For HfSiSnO6 (P2), the biaxial strain in the (001) plane giving a mean nearest-neighbour distance of 1.766 Å, within 0.001 Å, was sought. The runs used PBE in VASP 6.6.1. Runs were available for -2, -1, 0, +1 and +2 %, and only for these.

The search began at 0 %, which gave 1.770 Å. -1 % was run next and gave 1.768 Å. It lay on the side indicated by physics, since stretching a crystal usually moves its atoms apart and the value so far had been too high.

The straight line through the last two points crossed the target at about -2.0 %. At -2 %, the nearest setting, the result was 1.766 Å. The search ended here, since the result was within the tolerance.